Among 12 crystals of space group P-6m2, we looked for a density of states near the Fermi level of 0.471 states/eV per atom to within 0.030 states/eV per atom, calculating one candidate at a time with PBE in CP2K. All calculations started from structures that had been relaxed with PBEsol. For each candidate, the mean atomic mass was known beforehand:

| candidate | mean atomic mass (u) |
|---|---|
| LaGaIn | 107.8 |
| Zr3Hf2Ga | 116.7 |
| MnMoCN | 44.2 |
| Sc2CoSnO6 | 36.4 |
| Ga2CuGeN4 | 41.5 |
| CrMo3C2N2 | 49.0 |
| Ga2CuSnN4 | 47.2 |
| TaNbCN | 75.0 |
| Ga2CuSiN4 | 35.9 |
| LaGaHg | 136.4 |
| K2NbCuO4 | 37.3 |
| Ti2VCo2Ge | 56.2 |

We used a trend from earlier results for crystals of space group P-6m2: those with a higher mean atomic mass mostly have a higher density of states near the Fermi level. The search began with LaGaHg. Its density of states near the Fermi level was 0.725 states/eV per atom. The value was above the target. We moved to a lower mean atomic mass and took Zr3Hf2Ga (116.7 u), which gave 0.855 states/eV per atom. Zr3Hf2Ga did not follow the rule of thumb: its result lay further from the target. The mean atomic mass was not all that mattered, so we kept going. Since the result was too high, we chose TaNbCN, with a lower mean atomic mass (75.0 u). Its result was 0.486 states/eV per atom. This crystal met 0.471 states/eV per atom, which ended the search after three runs.